# Searching among crystals with the zinc-blende structure for a crystal with a chosen density of states near the Fermi level

This search looks among 13 crystals with the zinc-blende structure for a density of states near the Fermi level of 0.319 states/eV per atom within 0.040 states/eV per atom. Each candidate is calculated in turn with PBEsol in FLEUR MaX-R8.1. Before these calculations, all structures were relaxed with PBE.

The table gives the known mean atomic mass of every candidate.

```
candidate  mean atomic mass (u)
BiSb                     165.37
NbN                       53.46
TiS                       39.96
NiSi                      43.39
YTe                      108.25
HfN                       96.25
VN                        32.47
SiPb                     117.64
TaGe                     126.79
GaBi                     139.35
PtGe                     133.86
GePb                     139.91
MnSi                      41.51
```

For crystals with the zinc-blende structure, earlier results indicate that density of states near the Fermi level mostly falls where mean atomic mass is higher. The search uses this to pick candidates.

For the first candidate, MnSi, the density of states near the Fermi level comes out at 0.634 states/eV per atom. Since the result is above the target, HfN is chosen next for its higher mean atomic mass of 96.25 u. Its result is 0.328 states/eV per atom. Here the result is within the tolerance around the target 0.319 states/eV per atom, so this is the crystal sought.